The goal is the share of N replaced by C at which HfN (rock salt) has a mean nearest-neighbour distance of 2.2319 Å, to within 0.0030 Å. Runs use LDA in VASP. Settings available for runs: 0, 25, 50, 75 and 100 %. Intermediate values are not covered.

At 25 %, the calculation gives 2.2462 Å.

The value is too high. With a single point the direction is unclear, so we try 50 %, which gives 2.2593 Å.

The result moved away from the target, and the next run goes the other way, to 0 %. It gives 2.2321 Å.

This meets the target of 2.2319 Å within tolerance, and the search ends after three runs in total.

The following table gives every run from this page in the order it was made.

| share replaced (%) | mean nearest-neighbour distance (Å) |
|---|---|
| 25 | 2.2462 |
| 50 | 2.2593 |
| 0 | 2.2321 |